### Target formation energy: candidates among crystals that contain neodymium

We search 9 crystals that contain neodymium for a formation energy of -2.6962 eV/atom, allowing 0.0800 eV/atom. The formation energy of each candidate is computed separately with PBEsol in VASP. For each candidate, the mean nearest-neighbour distance is known from earlier calculations and is shown below.

```
candidate           mean nearest-neighbour distance (Å)
Nd2NiO4 (I4/mmm)                                  2.125
Nd2TeS2 (P-3m1)                                   2.836
LaNdCrO4 (I4mm)                                   2.182
NdPt3 (Cu3Au type)                                2.902
NdCdAu (P6_3/mmc)                                 2.959
Nd2PdO4 (I4/mmm)                                  2.174
LaNdCl6 (P-6)                                     2.880
Nd2NiSi3 (P-6m2)                                  2.556
NdCN2F (Cmcm)                                     1.689
```

In earlier results for crystals that contain neodymium, the mean nearest-neighbour distance and the formation energy mostly rose together, with a larger mean nearest-neighbour distance matching a higher formation energy. This informs which candidate comes next. We begin with Nd2PdO4, which gives -2.6109 eV/atom. Too high. The next choice is Nd2NiO4, whose mean nearest-neighbour distance of 2.125 Å is smaller, and its result is -2.7313 eV/atom. This crystal falls within the tolerance and is therefore the match. The search took two runs.